This memo records a search for the biaxial strain in the (0001) plane at which GaAgO2 (P6_3/mmc) has a mean nearest-neighbour distance of 1.9978 Å, within 0.0010 Å, using PET-MAD-S 1.6+D3(BJ) in UPET 0.3.1. The accessible settings are limited to -3.6, -2.4, -1.2 and 0 %.

At 0 %, the first result is 2.0141 Å. Stretching a crystal usually moves its atoms apart. With the value too high, this points to -2.4 % as the next setting. Result: 1.9977 Å. This satisfies the tolerance, so no further runs are needed. Total: two runs.